### Searching crystals of three elements for a crystal with a wanted formation energy

Using MACE with MACE-MPA-0, we calculate the formation energy of 8 crystals of three elements, one at a time, until one reaches −0.384 eV/atom within 0.090 eV/atom. Earlier calculations give the mean nearest-neighbour distance of each candidate, listed below.

```
candidate         structure  mean nearest-neighbour distance (Å)
TaAl3Rh2               P4mm                               2.5847
NdAlO3     cubic perovskite                               2.0437
NbGaO4                 P2/c                               1.9509
In4Sb3P                  Cm                               2.7179
La4Se3O3               P2/m                               2.5812
Hf2Al3C4           P6_3/mmc                               2.1034
Ta2NbN3               P-62m                               2.0766
Na2TeO                 P31m                               2.1796
```

Among crystals of three elements, a larger mean nearest-neighbour distance has mostly gone with a higher formation energy in earlier results. We use this to pick candidates.

Starting with NdAlO3, we obtain a formation energy of −3.387 eV/atom.

Since the value falls short, we try In4Sb3P, whose mean nearest-neighbour distance is larger at 2.7179 Å. It gives −0.124 eV/atom.

A linear estimate from the last two points suggests a mean nearest-neighbour distance near 2.6642 Å. Of those left, TaAl3Rh2, at 2.5847 Å, comes closest and yields −0.672 eV/atom.

No crystal matching the target of −0.384 eV/atom was found. Following the search rule, the results point to a mean nearest-neighbour distance between 2.5847 Å and 2.7179 Å, yet no untried candidate lies in that interval. The closest result was for In4Sb3P, at −0.124 eV/atom.